# Longitudinal speed of sound among crystals that contain zinc

Which of these 8 crystals that contain zinc reaches a longitudinal speed of sound of 4.4 km/s? A miss of up to 0.1 km/s is allowed. We compute the longitudinal speed of sound of one candidate after another, using optB88-vdW in CP2K 2026.2.

The mean atomic mass of each candidate is known in advance. Here it is.

```
candidate    structure  mean atomic mass (u)
HfZn         CsCl type                121.94
ZnS          rock salt                 48.72
Zn3HgSeS3         P3m1                 71.49
YZn          CsCl type                 77.14
ZnGeP2           I-42d                 49.99
ZnS        zinc blende                 48.72
NbZn3       Cu3Au type                 72.26
ZnSiN2            P3m1                 30.37
```

For crystals that contain zinc, earlier results link mean atomic mass and longitudinal speed of sound. Where the mean atomic mass is higher, the longitudinal speed of sound is mostly lower. That steers the search.

1. Our first choice is HfZn. The calculation gives 3.9 km/s.
2. Too low. The next candidate should have a lower mean atomic mass. We take YZn (77.14 u), which gives 4.3 km/s.

That is the crystal we wanted. It took two runs.